## Search over biaxial strain in the (0001) plane for a target mean nearest-neighbour distance in Rb2PdC2 (P-3m1)

For Rb2PdC2 (P-3m1), the biaxial strain in the (0001) plane was sought at which the mean nearest-neighbour distance equals 2.201 Å to within 0.002 Å, using VASP with PBE. Only the settings -1.5, -0.75, 0, +0.75 and +1.5 % can be used for the runs.

The first setting tested was 0 %, giving 2.191 Å. Because stretching a crystal usually moves its atoms apart, a result that is too low indicates on which side the next setting lies. +0.75 % was therefore run, giving 2.200 Å. With this result inside the tolerance, the search was concluded after two runs.